**Finding a crystal with a given Debye temperature among crystals of space group P4/mmm**

Which of 11 crystals of space group P4/mmm has a Debye temperature of 328.56 K, within 9.00 K? We answer this one candidate at a time. Each calculation uses PBEsol in the unnamed plane-wave code. The table below lists the known mean atomic mass of each candidate.

```
candidate,mean atomic mass (u)
NbAl5Ni4,46.3
VMo7,90.3
MgNbPt2,126.8
Sr3MgO4,43.9
Al2PtW,108.2
Li6BrClO2,18.9
GaRh5P,87.9
Ta3Ru2W,154.8
MgZr2Ti,63.7
Sr2Ti2O5,39.0
ZrHfCO,74.4
```

For crystals of space group P4/mmm, mean atomic masses and Debye temperatures mostly move in opposite directions in earlier results. So a higher mean atomic mass points to a lower Debye temperature. The choice follows this rule.

The search begins with Al2PtW. It gives 360.86 K. Too high. The next candidate needs a higher mean atomic mass. We take MgNbPt2, at 126.8 u. The result is 354.90 K. The value is too high. We choose Ta3Ru2W, whose mean atomic mass is higher, at 154.8 u. It returns 320.09 K. This matches the target of 328.56 K. The crystal sought is found after three runs.